### A target Debye temperature among crystals that contain nitrogen

This search runs through 14 crystals that contain nitrogen, one calculation at a time, until one has a Debye temperature of 423.3 K, within 10.0 K. All calculations use PET-OMat-S in UPET. Here is the volume per atom for each candidate, as found in earlier calculations.

```
candidate  structure  volume per atom (Å³)
Zr3Hf3N8        R-3m                13.485
SrRuNO2       P4/mmm                12.426
Y2ScAl2N5       C2/m                12.084
Ti2VCN2         I4mm                 9.513
AlB4P4N          R3m                11.711
Zr4CN3        I4/mmm                12.366
Sc4AlN5         C2/m                10.971
ZnCr3N         Pm-3m                11.314
Zr2HfCN2       P-3m1                12.334
Ti2TaC2N       P-3m1                10.385
Hf2NbCN2       P-3m1                11.744
HfTi2N3         C2/c                10.390
ZrCr2N3        P-3m1                 9.938
TaNb2CN2        P3m1                11.262
```

Among crystals that contain nitrogen, a larger volume per atom has mostly gone together with a lower Debye temperature in earlier results, and the search makes use of this.

For Ti2VCN2, tried first, the Debye temperature is 879.3 K. To bring the value down toward the target, we take SrRuNO2, with a larger volume per atom of 12.426 Å³. Its result is 509.3 K. A linear estimate from the two latest results suggests a volume per atom of roughly 13.103 Å³. Among those not yet tried, Zr3Hf3N8 is nearest, with 13.485 Å³. Its result is 420.3 K. That result lies within the tolerance, which makes this crystal the one being sought. The search ends after three runs.